## Search over pressure for the target volume per atom of Ge6Te2Se3S (C2/m)

The aim here is to find the pressure at which Ge6Te2Se3S (C2/m) has a volume per atom of 22.8 Å³, to within 0.1 Å³. The runs were done with PBEsol in CP2K 2026.2. Calculations are available only at the following settings: 0, 1.5, 3 and 4.5 GPa.

At 4.5 GPa, the starting point, the result is 21.8 Å³. The value so far is too low. Since pressure lowers the volume per atom, the next setting to try is 1.5 GPa, which gives 22.8 Å³. This is within the tolerance of the target, so the search stops here after two runs.